Among 10 crystals that contain oxygen, we look for a mean nearest-neighbour distance of 1.9278 Å, give or take 0.0100 Å. The candidates are calculated one after another using PBEsol in VASP.

Below, each candidate is listed with its mean atomic mass, which we already know.

```
candidate            mean atomic mass (u)
CsSeO4 (I4_1/amd)                    46.0
MgCo2O3 (P3m1)                       31.7
HfGe2SnO8 (Cmmm)                     47.5
GaSbO4 (C2/m)                        42.6
LiBO2 (I-42d)                        12.4
BaSn2PbO6 (Fm-3m)                    67.8
MgHfO3 (R32)                         50.2
LaAl4Bi3O12 (Im-3m)                  53.3
MgSnO2 (P2_1/m)                      43.8
LaBiO3 (R3c)                         79.2
```

We let earlier results for crystals that contain oxygen guide the choice. In those, the ones with a higher mean atomic mass mostly have a larger mean nearest-neighbour distance.

The search begins with LaBiO3, which gives 2.2872 Å.

We need to come down, so we try a lower mean atomic mass: MgSnO2 at 43.8 u, which gives 2.0347 Å.

Drawing a straight line through the two latest results suggests a mean atomic mass of about 28.8 u. The closest remaining candidate is MgCo2O3 (31.7 u), which gives 1.9277 Å.

That matches the target of 1.9278 Å, so this is the crystal we were looking for, found after three runs.